# Finding the biaxial strain in the (010) plane that gives Fe3RuW2 (Ama2) a target in-plane stress

The task is to find the biaxial strain in the (010) plane at which Fe3RuW2 (Ama2) has an in-plane stress of -4.197 GPa, to within 0.400 GPa. The calculations use MACE-MPA-0 in MACE. Keep in mind that runs are possible only at -1, -0.5, +0.5 and +1 %.

We start at -0.5 % and obtain -2.112 GPa. So far the result is too high. We know that more stretching needs more tensile stress, and this tells us which side to move to. The next setting is -1 %, and it gives -4.392 GPa. This matches the target of -4.197 GPa within the tolerance, so the search stops after two runs. Interpolated between the runs, exactly -4.197 GPa corresponds to about -0.957 %.